For WMo3 (P2/m), we look for the biaxial strain in the (001) plane at which the strain normal to the plane comes to -1.25 %, allowing a deviation of 0.30 %. Each run uses PBEsol in VASP. Calculations are available only at the following settings: -3, -1.5, +1.5 and +3 %.

To start, we try +3 %, which gives -2.49 %. The value so far is too low. Because a crystal that is stretched in a plane usually gets thinner across it, the next setting should lie on the side this indicates, so we try -1.5 %. It gives 1.44 %. A straight line through the last two runs reaches the target at about +1.6 %. The nearest available setting is +1.5 %, which gives -1.29 %. We have reached the target of -1.25 % within the tolerance, so we stop.